**Finding the share of Ba replaced by Pb that gives BaZnO2 (P3_121) a chosen density**

PBE calculations in VASP 6.6.1 are used to find the share of Ba replaced by Pb at which the density of BaZnO2 (P3_121) equals 7.31 g/cm³ to within 0.20 g/cm³. Runs are available at 0, 33.3, 66.7 and 100 % and at no other settings.

The first run, at 100 %, gives 7.83 g/cm³. With the first run at a limit of the range and its value too high, the remaining choices all lie on one side. The run at 66.7 % yields 7.02 g/cm³. Since 66.7 % and 100 % are neighbours among the available settings and the target of 7.31 g/cm³ lies between their results, there is nothing further to try. Neither result is within the tolerance. The nearer one belongs to 66.7 %, at 7.02 g/cm³. Interpolating linearly between them, the target would be met at roughly 79 %.